The question was which of 11 crystals that contain cobalt would reach a net spin moment per atom of 0.7 μB, to within 0.1 μB. To answer it, the net spin moment per atom was calculated for one candidate after another with r2SCAN+rVV10, using VASP. Before these calculations, all structures had been relaxed with r2SCAN.

Earlier calculations had given the density of states near the Fermi level for each candidate, as shown in the following table.

```
candidate            DOS within 0.2 eV of the Fermi level (states/eV per atom)
Al4CoPtIr2 (Cmmm)                                                         0.21
Co2As (P4/nmm)                                                            0.64
Fe3CoB4 (Pm)                                                              0.58
Al2CoRh (P4/mmm)                                                          0.25
FeCo3Ni (R3m)                                                             0.79
Al4Co2Pt (Cm)                                                             0.30
Al4CoPtRh2 (P4/mmm)                                                       0.34
Al4CoPtRu2 (Cmmm)                                                         0.35
Al4CoPtRh2 (Cmmm)                                                         0.27
CoCu3 (Cu3Au type)                                                        0.42
Co7Ir3 (P3m1)                                                             0.86
```

Since earlier results for crystals that contain cobalt mostly paired a higher density of states near the Fermi level with a larger net spin moment per atom, this was used to decide which candidate to try. The search began with Al2CoRh. Its net spin moment per atom came out as 0.1 μB. To bring the value up, a candidate with a higher density of states near the Fermi level was needed. The choice was Fe3CoB4, at 0.58 states/eV per atom, and its result was 0.7 μB. Since this was close enough to 0.7 μB, this crystal was the one looked for and the search ended after two runs.